At which biaxial strain in the (001) plane does the strain normal to the plane of GaRu (CsCl type) come to 1.65 %, within 0.20 %? This is determined by calculations with HSE06 in VASP 6.6.1. The search is confined to -1.5, -0.75, +0.75 and +1.5 %, since runs are possible at these settings only.

The first run, at +1.5 %, gives -1.44 %.
The result so far is too low, and a crystal that is stretched in a plane usually gets thinner across it. On that basis the search continues with +0.75 %, which returns -0.90 %.
Not far enough yet. At -0.75 %, further along, the value is 0.93 %.
A straight line through the two latest points meets the target near -1.34 %, so -1.5 % is chosen. Result: 1.61 %.
This is within tolerance of the target, and the search ends.